The target is a shear modulus of 56.77 GPa, with a tolerance of 2.00 GPa, and the candidates are 11 crystals that contain phosphorus. Their shear modulus is calculated one by one with SevenNet-0 in SevenNet. The formation energy of each candidate, known from earlier calculations, is listed in the table below.

| candidate | structure | formation energy (eV/atom) |
|---|---|---|
| Cu2PF | P-4m2 | -0.52 |
| Na4CuAuP2 | C2/m | -0.46 |
| Al6SbAs2P3 | C2 | -0.50 |
| Al2In3BP6 | Cm | -0.23 |
| Rb2NbAsP | Immm | -0.22 |
| Co2P | antifluorite | -0.57 |
| Al5InSbAs4P | Cm | -0.41 |
| CoNiP2 | P-3m1 | -0.52 |
| Y4P3F3 | P2/m | -2.38 |
| Nb4BP2C | P-3m1 | -0.85 |
| Al2In2Sb2PN | P3m1 | -0.09 |

The choice was guided by a trend seen in earlier results for crystals that contain phosphorus, namely that a higher formation energy mostly comes with a lower shear modulus.

As a starting point, Nb4BP2C is calculated, giving a shear modulus of 70.94 GPa. The value exceeds the target, and the search therefore moves to a higher formation energy. For Al5InSbAs4P, with a formation energy of -0.41 eV/atom, the result is 26.53 GPa. A linear estimate from the two most recent results places the target near a formation energy of -0.71 eV/atom. Among the crystals left, Co2P, with -0.57 eV/atom, is closest and yields 55.86 GPa. This crystal is therefore the one that was sought, found after three runs.